This search asks at which number of layers GaSe (P6_3/mmc) reaches an electron affinity of 3.947 eV, within 0.010 eV. VASP with PBE+D3(BJ) supplies the values. The available runs use 1, 2, 3 and 4 layers, and nothing lies in between.

Starting at 4 layers, we find 4.060 eV. The search starts at the end of the available range, but the value there is too high. As a result, every remaining candidate lies on one side, and 2 layers comes next. It yields 3.951 eV. The result falls within the tolerance, which completes the search.